Search over biaxial strain in the (11-20) plane for a target strain normal to the plane of MgZnO2 (P3m1)

Wanted is the biaxial strain in the (11-20) plane at which the strain normal to the plane of MgZnO2 (P3m1) comes to 1.1 %, give or take 0.2 %. The answer comes from calculations with PBE in VASP. Runs are possible only at -1.5, -0.75, +0.75 and +1.5 %.

The first run, at +0.75 %, gives -0.7 %.

So far the value is too low. It is known that a crystal that is stretched in a plane usually gets thinner across it. This points to -0.75 % as the next setting. The result is 0.8 %.

The step helped but did not reach the target. A further step to -1.5 % gives 1.6 %.

The target 1.1 % is bracketed by two neighbouring settings, -1.5 % and -0.75 %. Both results lie outside the tolerance. So no setting is found. The closest is -0.75 %, which gives 0.8 %. Linear interpolation suggests about -1.03 %.

Each run above appears in the table below. The rows follow the order of the runs.

| strain (%) | normal strain (%) |
|---|---|
| 0.75 | -0.7 |
| -0.75 | 0.8 |
| -1.5 | 1.6 |